At which biaxial strain in the (0001) plane does the mean nearest-neighbour distance of Ti5W3C4 (R3m) come to 2.1080 Å, within 0.0007 Å? The search answers this with PET-MAD-S 1.6 calculations in UPET 0.3.1. Calculations are available only at -1, -0.5, 0, +0.5 and +1 %.

A first calculation at 0 % yields 2.1037 Å.

A result that is too low calls for a change of setting. The change is chosen because stretching a crystal usually moves its atoms apart. +0.5 % is taken next. It yields 2.1068 Å.

Further in the same direction lies +1 %. The run there gives 2.1102 Å.

The search ends without a match. The results for the adjacent settings +0.5 % and +1 % bracket the target of 2.1080 Å. Both miss the tolerance. The nearer result is 2.1068 Å, from +0.5 %. A straight line between them crosses the target at about +0.68 %.

Below, each run appears as one row. The rows follow the order in which the runs were made.

```
strain (%)  mean nearest-neighbour distance (Å)
0                                        2.1037
0.5                                      2.1068
1                                        2.1102
```